Among 9 crystals of space group I4/m that contain nitrogen, one with a bulk modulus within 3 GPa of 325 GPa is sought. Calculations are performed with PBEsol in the unnamed plane-wave code for a single candidate at a time. The table below lists the formation energy of the candidates, taken from earlier calculations.

```json
[
  {"candidate": "Sc4AlN5", "formation energy (eV/atom)": -1.8503},
  {"candidate": "Y4HfN5", "formation energy (eV/atom)": -1.8849},
  {"candidate": "Sc4InN5", "formation energy (eV/atom)": -1.5937},
  {"candidate": "ZrTi4N5", "formation energy (eV/atom)": -1.8812},
  {"candidate": "LuSc4N5", "formation energy (eV/atom)": -2.0301},
  {"candidate": "YSc4N5", "formation energy (eV/atom)": -1.9812},
  {"candidate": "Nb5CN4", "formation energy (eV/atom)": -1.0855},
  {"candidate": "Sc4GaN5", "formation energy (eV/atom)": -1.6427},
  {"candidate": "HfTi4N4", "formation energy (eV/atom)": -1.7717}
]
```

Among crystals of space group I4/m that contain nitrogen, a higher formation energy has in earlier results mostly gone with a higher bulk modulus, and the selection is guided accordingly. Starting with YSc4N5, one obtains a bulk modulus of 200 GPa. This is too low, so a crystal with a higher formation energy is taken next. The choice is Nb5CN4, with a formation energy of -1.0855 eV/atom, and it gives 326 GPa. The search among the crystals is therefore complete, with this crystal meeting the target of 325 GPa.